### Finding the biaxial strain in its plane that gives Sb2TeSe2 (single layer) the wanted electron affinity

At which biaxial strain in its plane does the electron affinity of Sb2TeSe2 (single layer) reach 4.36 eV, within 0.04 eV? I ran PBE calculations in CP2K 2026.2 to find out. The runs are limited to the following settings: -3, -1.5, 0, +1.5 and +3 %.

Run 1 at 0 % comes out at 4.78 eV. Above target. To see which way to go, the next run is at +3 %, with 5.15 eV.

A linear estimate gives about -3.4 %. The closest available setting is -3 %, with 4.35 eV. Good enough. The search ends here, after three runs in total.

A summary of each run follows, listed in the order it was done.

| strain (%) | electron affinity (eV) |
|---|---|
| 0 | 4.78 |
| 3 | 5.15 |
| -3 | 4.35 |